We now ask at which pressure the maximum atomic spin moment of Co5Ni2SiGe3 (P-6m2) reaches 0.78 μB, to within 0.01 μB, and we answer this with calculations using PBEsol in VASP. In answering this, we are restricted to the settings at which a run can be made, namely 0, 3, 6, 9 and 12 GPa.

At 12 GPa, the first calculation gives a value of 0.70 μB.

The first run was made at one end of the range of settings, and its value came out too low. Only settings on one side of it are left to try, so we turn next to 6 GPa, which gives 0.78 μB.

That falls within the tolerance, so no further runs are needed, and the search is complete after two runs.